This search looked among 8 crystals that contain zirconium for one with an elastic constant C13 of 69 GPa, within 5 GPa. Candidates were calculated one after another using PET-OMat-S in UPET 0.3.1.

Earlier calculations had already given the formation energy for every candidate, as shown in the following table.

| candidate | structure | formation energy (eV/atom) |
|---|---|---|
| BaSc2Zr | P-6m2 | 0.2732 |
| Zr5C2N3 | R-3m | -1.4977 |
| Zr3Hf2In | P-6m2 | -0.0683 |
| ZrInNiAu | P4mm | -0.3481 |
| ZrTi2NbN4 | P4/mmm | -1.5364 |
| Zr2WMo3N6 | P3m1 | -0.7038 |
| ZrPdTe4 | P-3m1 | -0.5951 |
| Zr5Sn3 | P6_3/mcm | -0.5742 |

Among crystals that contain zirconium, a higher formation energy mostly went with a lower elastic constant C13 in earlier results, and the search made use of this. The first calculation, for BaSc2Zr, gave an elastic constant C13 of 17 GPa. The result was below the target, and the next candidate was chosen with a lower formation energy. This was ZrInNiAu (-0.3481 eV/atom), which gave 72 GPa. The search ended here, since this crystal was the one being looked for.